Searching crystals of space group C2/m that contain fluorine for a given formation energy

Problem: 9 crystals of space group C2/m that contain fluorine are candidates for a formation energy of -2.11 eV/atom, within 0.04 eV/atom. We calculate them one by one with PBE in Quantum ESPRESSO. The mean atomic mass of each candidate is already known:

| candidate | mean atomic mass (u) |
|---|---|
| Cs2PdI2F4 | 78.0 |
| Na5LiF6 | 19.7 |
| Na2MnFeF6 | 27.1 |
| Cs4RbF5 | 71.2 |
| Na2CrFeF6 | 26.8 |
| Li2AgF3 | 29.8 |
| Li2Au3F6 | 65.3 |
| K4LiGaF8 | 27.5 |
| PtMoPb2F12 | 58.3 |

For crystals of space group C2/m that contain fluorine, earlier results show that those with a higher mean atomic mass mostly have a higher formation energy, so the choice follows mean atomic mass. First, Na2CrFeF6. Its formation energy comes out as -2.31 eV/atom. Too low, so the next pick has a higher mean atomic mass: Li2AgF3, 29.8 u, giving -2.23 eV/atom. This is too low, so a crystal with a higher mean atomic mass comes next: PtMoPb2F12, with a mean atomic mass of 58.3 u. It gives -2.09 eV/atom. Its value matches -2.11 eV/atom within the tolerance, so this is the crystal looked for.